The aim here is to find the share of S replaced by Se at which SnS2 (single layer) has an ionisation energy of 6.08 eV, within 0.03 eV, using PBEsol calculations in CP2K 2026.2. The permitted settings are fixed at 0, 50, 75 and 100 %, and no other values can be requested.

The first run, at 75 %, gives 6.16 eV. Too high. A single run cannot indicate the direction of change, so we try 100 % next, which gives 6.02 eV. The workflow reports no suitable setting. The target, 6.08 eV, falls between the results of the adjacent settings 75 % and 100 %, and neither is within the tolerance. 100 % is the closer, giving 6.02 eV. A linear estimate puts the crossing at about 89 %.